**Locating the share of Se replaced by S at which Ga2CuPSe2 (I-4m2) attains a required volume per atom**

The aim here is to find the share of Se replaced by S for which Ga2CuPSe2 (I-4m2) has a volume per atom of 19.703 Å³, to within 0.100 Å³. Calculations were carried out with the unnamed code at the r2SCAN level. Runs are available at 0, 25, 50, 75 and 100 % and at no other settings.

We began at 0 %, which yields 21.269 Å³. Since the first run was made at an extreme setting and the value obtained was too high, the remaining settings all lie on one side. Of these, 25 % is the next, and it gives 20.720 Å³. From the last two runs, a linear estimate puts the target at approximately 71 %. At 75 %, the closest available setting, the value is 19.669 Å³. With the target of 19.703 Å³ now matched within the tolerance, the search ends after three runs.